Band gap among crystals of space group P-43m

Search across 9 crystals of space group P-43m. Target band gap: 2.571 eV ± 0.100 eV. Each candidate is run with HSE06 in PySCF 2.15.1. All structures were relaxed with PBE before these calculations. Known mean atomic mass for each candidate:

| candidate | mean atomic mass (u) |
|---|---|
| SiC7 | 14 |
| TaCu3Te4 | 110 |
| Al3InN4 | 31 |
| Cd4Te3Se | 114 |
| Al4AsP3 | 34 |
| TaCu3S4 | 62 |
| Ga3AlAs4 | 67 |
| In4Sb3P | 107 |
| Si3Sn5 | 85 |

Earlier results for crystals of space group P-43m show that a higher mean atomic mass mostly comes with a smaller band gap. This guides the choice of candidate.

The first crystal calculated is SiC7, with a band gap of 4.200 eV.

Result too high. Next candidate TaCu3S4, mean atomic mass 62 u, higher than before. Result 3.039 eV.

Straight-line estimate for mean atomic mass: 81 u. Of the remaining crystals, Si3Sn5 (85 u) comes closest. Result 0.341 eV.

A straight line through the last two results puts the target at a mean atomic mass of about 66 u. Closest remaining: Ga3AlAs4 (67 u), giving 1.171 eV.

After four runs, the search stops here. The trend in the results and the search rule place the wanted mean atomic mass between 62 u and 67 u, and no untried crystal has a value there. The nearest was TaCu3S4's, at 3.039 eV.